This memo reports a search among 11 crystals that contain cobalt for one with a density of states near the Fermi level of 0.49 states/eV per atom, to within 0.03 states/eV per atom. Candidates are calculated one after another with WC using Quantum ESPRESSO. From earlier calculations, the mean nearest-neighbour distance of each candidate is:

| candidate | structure | mean nearest-neighbour distance (Å) |
|---|---|---|
| AlCoNiIr | F-43m | 2.51 |
| NbCoO4 | Cmmm | 1.91 |
| AlCo2Cu | P-6m2 | 2.46 |
| CoNiPdRu | Pmmm | 2.55 |
| CoSi | zinc blende | 2.18 |
| MnCoNiRu | Pmmm | 2.51 |
| Co2CuAg | P-6m2 | 2.52 |
| AlCo2Ag | P-6m2 | 2.50 |
| CoSi | NiAs type | 2.30 |
| CoNi | P4/mmm | 2.43 |
| CoAuAs2 | P-3m1 | 2.46 |

Guided by earlier results for crystals that contain cobalt, where a larger mean nearest-neighbour distance mostly came with a higher density of states near the Fermi level, the search picks candidates accordingly.

First up is NbCoO4, at 0.35 states/eV per atom. That is too low, so a crystal with a larger mean nearest-neighbour distance is next: CoSi (zinc blende), with a mean nearest-neighbour distance of 2.18 Å. It gives 0.49 states/eV per atom. This is the crystal the search was looking for, so it ends here.